The biaxial strain in the (100) plane that gives HfTi2VO8 (C222) a chosen volume per atom

At what biaxial strain in the (100) plane does the volume per atom of HfTi2VO8 (C222) come to 12.467 Å³, within a tolerance of 0.010 Å³? Calculations with PET-OMat-S in UPET 0.3.1 are used to find out. Calculations for this entry are available only at -0.8, 0, +0.8 and +1.6 %.

At 0 %, the starting point, the calculation yields 12.290 Å³. Given that stretching a crystal usually gives it more volume, a result that is too low calls for a move toward +0.8 %. The run there gives 12.379 Å³. By a linear estimate from the last two runs, the target should lie near +1.59 %. Using the closest available setting, +1.6 %, gives 12.464 Å³. This meets the target of 12.467 Å³ within the tolerance, and the search is complete.